Task: find the biaxial strain in the (001) plane at which the density of TiAlPt2 (P4/mmm) reaches 13.29 g/cm³, within 0.02 g/cm³. Calculations with r2SCAN in the unnamed plane-wave code answer this. Only the following settings are available for runs: -3, -2, -1 and 0 %.

At 0 %, the result is 13.08 g/cm³. The value is too low. Since stretching a crystal usually lowers its density, the next run uses -2 %, which gives 13.28 g/cm³. That meets the target within the tolerance. The search stops here after two runs.